## Volume per atom of Zr2Rh (I4/mcm) as a function of biaxial strain in the (001) plane

The aim is to find the biaxial strain in the (001) plane for which Zr2Rh (I4/mcm) has a volume per atom of 19.43 Å³, to within 0.02 Å³. Calculations with r2SCAN, carried out in the unnamed code, serve this purpose. Only the settings -2.25, -1.5, -0.75 and 0 % are accessible to calculation.

The search begins at 0 %, where the result is 19.85 Å³. The result so far is too high. The relation that stretching a crystal usually gives it more volume determines the side on which the search continues, and the calculation at -0.75 % yields 19.72 Å³.

A linear estimate based on the last two results places the target near -2.42 %. The run is therefore made at -2.25 %, the closest available setting, and yields 19.44 Å³. This agrees with the target within the tolerance, so no further calculation is required.